Goal: find among 11 crystals that contain titanium a crystal whose formation energy is -0.822 eV/atom, within 0.060 eV/atom. Each candidate was calculated separately with PET-MAD-S 1.6 in UPET.

Values of mean nearest-neighbour distance for all candidates were available from earlier calculations:

| candidate | structure | mean nearest-neighbour distance (Å) |
|---|---|---|
| Ti3W4 | Fmmm | 2.728 |
| ZrTiN2 | P4/mmm | 2.222 |
| ZrTiSiGe | P2_1/m | 2.575 |
| TiAs2 | Pnnm | 2.634 |
| ZrHf2TiSi4 | Pmm2 | 2.650 |
| Ti3Al | P6_3/mmc | 2.824 |
| TiAlAgPd | F-43m | 2.732 |
| La2TiS2N2 | P-6m2 | 2.424 |
| TiWCN | Cm | 2.119 |
| TiAl2 | Pmmn | 2.803 |
| Hf4TiC2N3 | R3m | 2.239 |

Among crystals that contain titanium, a larger mean nearest-neighbour distance had mostly gone with a higher formation energy in earlier results, and we chose candidates accordingly.

We started with Ti3Al, which gave -0.322 eV/atom. The value was above the target. We moved to a smaller mean nearest-neighbour distance and took TiAs2 (2.634 Å), which gave -0.694 eV/atom. A linear estimate gave about 2.569 Å for the mean nearest-neighbour distance. The closest candidate left was ZrTiSiGe, with 2.575 Å, and it came out at -0.801 eV/atom. It was within the tolerance, so this crystal was the one sought and the search stopped.